### Finding a crystal with a given work function among films with (010) faces

Our goal is a crystal with a work function of 4.702 eV, allowing 0.060 eV either way. There are 11 films with (010) faces to choose from, and each calculation, done with PW91 in SIESTA, covers one of them.

Here is the mean nearest-neighbour distance of each candidate, taken from earlier calculations.

```
candidate,crystal structure,film,mean nearest-neighbour distance (Å)
Ti2Si2GeSn(010),–,"8 Å, Sn at the surface",2.56
NiIrGe2(010),P2_1/m,7.2 Å,2.40
Ti2Si2GeC(010),–,"8 Å, C at the surface",2.35
TiPdSi2(010),Pmn2_1,11.8 Å,2.52
V3Ga(010),Cmmm,6.2 Å,2.58
TiSiGe(010),–,"8 Å, Ge at the surface",2.53
Ti2TaSi2Ge(010),–,"8 Å, Ta at the surface",2.52
YPt(010),Pnma,4.5 Å,2.77
RuWO4(010),Cmmm,13.7 Å,1.96
AlMo3(010),Immm,8.8 Å,2.65
CoAuSi2(010),Pmn2_1,11.0 Å,2.36
```

To choose the next candidate, we use a trend from earlier results for films with (010) faces: where the mean nearest-neighbour distance is larger, the work function is mostly smaller.

1. Starting with YPt(010), we get 3.163 eV.
2. Since the result is too low, Ti2Si2GeC(010) comes next. Its mean nearest-neighbour distance of 2.35 Å is smaller. The calculation gives 3.883 eV.
3. This is too low, so a crystal with a smaller mean nearest-neighbour distance is chosen next: RuWO4(010), with a mean nearest-neighbour distance of 1.96 Å. It gives 5.144 eV.

At this point the exercise has a clear outcome. Following the rule, the wanted crystal should have a mean nearest-neighbour distance from 1.96 Å to 2.35 Å, but no untried candidate lies in that interval. Of the crystals we did compute, RuWO4(010) came nearest, with 5.144 eV. In all, the search took three runs.